We want to find, among 11 crystals that contain magnesium, a crystal whose volume per atom is 22.557 Å³, allowing 0.600 Å³. The volume per atom is calculated for one candidate after another with PBEsol in VASP. The mean atomic mass is already known for each candidate, as listed below.

| candidate | mean atomic mass (u) |
|---|---|
| Ca3MgSe4 (Pm-3m) | 57.6 |
| MgTi2ZnO6 (Cm) | 28.1 |
| Mg8Se3S5 (P3m1) | 37.0 |
| MgZn7Se8 (Pm) | 69.6 |
| LiMgAgTe2 (C2/m) | 78.9 |
| MgZr2P3Cl (P4/mmm) | 47.9 |
| MgSc3ZnAlO8 (R3m) | 27.1 |
| Na4MgZn3As4 (I-42m) | 51.0 |
| Mg2Hg2Ge3PbAs8 (C2) | 92.1 |
| Mg2ScNbO6 (P4/mmm) | 28.2 |
| MgZnCl4 (Pc) | 38.6 |

We are guided by earlier results for crystals that contain magnesium, in which those with a higher mean atomic mass mostly show a larger volume per atom.

The search begins with MgSc3ZnAlO8, whose volume per atom turns out to be 11.263 Å³.

Since the value is too low, we pick a candidate with a higher mean atomic mass. That is MgZn7Se8, at 69.6 u, which yields 22.905 Å³.

So this is the crystal in question, and no further candidates need to be checked.